**On the biaxial strain in the (001) plane required for a given band gap of Sc2AlInN4 (Pmmm)**

This section seeks the biaxial strain in the (001) plane that brings the band gap of Sc2AlInN4 (Pmmm) to 0.738 eV within 0.006 eV, using a series of PBEsol calculations in VASP 6.6.1. The set of settings at which calculations were possible is limited to -1.5, -0.75, 0, +0.75 and +1.5 %.

A first run is made at +0.75 %, giving 0.809 eV. As the value is too high and the direction of change is not yet known, a further calculation is performed at −0.75 %. It gives 0.742 eV. With this result inside the tolerance, the search is complete after two runs.